To find the thickness of a hydrogen-capped film with (010) faces at which Si7Sn (Cmm2) has a minimum direct gap of 1.6 eV, within 0.1 eV, a series of PBEsol calculations was run in Quantum ESPRESSO. Only the settings 4.8, 9.5, 14.3 and 19 Å were available for the runs.

A first calculation at 14.3 Å returns 0.4 eV. The first value lies below the target, but with only one point the direction is unclear. A second run at 4.8 Å gives 1.6 eV. The result lies within the tolerance, and the search is complete after two runs.